Among 11 films that contain silicon, a crystal with a work function of 5.06 eV, within 0.05 eV, is sought. Candidates are calculated one after another with r2SCAN, using VASP 6.6.1.

The mean nearest-neighbour distance of each candidate is known from earlier calculations and is listed below.

```
candidate        crystal structure    film  mean nearest-neighbour distance (Å)
CoNiSi2(001)                  P2_1   4.4 Å                               2.2643
TaWMoSi6(100)                 Fmm2   4.6 Å                               2.5309
HfSi(100)                     Pnma  10.3 Å                               2.5451
ZrTiSi3Ge(100)                  C2   4.3 Å                               2.4843
Si4SnC(100)                   Imm2   5.4 Å                               2.1292
VWSi4(010)                    Cmmm   3.9 Å                               2.4581
Pt2SiGe(100)                  Pmma   4.9 Å                               2.4418
Ti2NiIrSi2(100)             Pmn2_1   7.4 Å                               2.3700
TiTaSi2(11-20)                R-3m   3.6 Å                               2.4403
ZrTiSi4(010)                   P-1  15.1 Å                               2.4851
WSi2(0001)                  P6_222  11.0 Å                               2.4961
```

For films that contain silicon, the work function is mostly smaller where the mean nearest-neighbour distance is larger, according to earlier results. This relation informs the selection.

The first candidate is TaWMoSi6(100), with a calculated work function of 4.52 eV. As the value is too low, a candidate with a smaller mean nearest-neighbour distance is selected, namely TiTaSi2(11-20), with 2.4403 Å. Its result is 4.44 eV. The result for TiTaSi2(11-20) moved away from the target, contrary to the rule of thumb, which shows that the mean nearest-neighbour distance is not the only factor. The search continues. As the value is too low, a candidate with a smaller mean nearest-neighbour distance is selected, namely CoNiSi2(001), with 2.2643 Å. Its result is 4.78 eV. Since the value falls short of the target, the next candidate should have a smaller mean nearest-neighbour distance. The calculation for Si4SnC(100), whose mean nearest-neighbour distance is 2.1292 Å, gives 5.07 eV. With this result inside the tolerance, the search identifies this crystal as the one sought.